### Matching a target substitution energy within phosphorus-doped crystals

Using r2SCAN in VASP, we calculate the substitution energy of 12 phosphorus-doped crystals one by one until one comes within 0.2 eV of 0.9 eV. From previous calculations, we already know the change in volume per atom of every candidate. They are listed below.

| candidate | crystal structure | defect | change in volume (%) |
|---|---|---|---|
| Mg2ZnO3 | I4/mmm | P-doped, cell of 30 atoms | 6.373 |
| GeC | zinc blende | P-doped, cell of 32 atoms | -1.505 |
| ZnCdO2 | P3m1 | P-doped, cell of 32 atoms | 3.338 |
| CoSbS | P2_13 | P-doped, cell of 24 atoms | -0.232 |
| In2SbAs | I-42d | P-doped, cell of 32 atoms | -0.757 |
| ZrHfCN | R3m | P-doped, cell of 28 atoms | 3.080 |
| MgCdS2 | P3m1 | P-doped, cell of 36 atoms | 0.542 |
| Si4GeC | P3m1 | P-doped, cell of 24 atoms | -0.432 |
| IrO2 | Pa-3 | P-doped, cell of 24 atoms | 3.745 |
| ScAl5N6 | C2/m | P-doped, cell of 36 atoms | 5.300 |
| Ti3Sb | Pm-3n | P-doped, cell of 32 atoms | -1.918 |
| Al5GaAs6 | Pmm2 | P-doped, cell of 24 atoms | -0.938 |

Among phosphorus-doped crystals, a larger change in volume per atom has mostly gone together with a higher substitution energy in earlier results, which helps guide the choice here.

Our first calculation is for P-doped ZrHfCN. The result is 1.4 eV.

That is too high. The next candidate, P-doped MgCdS2, has a smaller change in volume per atom (0.542 %) and gives 3.4 eV.

The result for P-doped MgCdS2 went the wrong way, so the change in volume per atom alone does not decide it. We continue with the search. To bring the value down, we choose a crystal with a smaller change in volume per atom, namely P-doped GeC (-1.505 %). The result is 1.0 eV.

So this crystal matches within the tolerance, and the search stops here.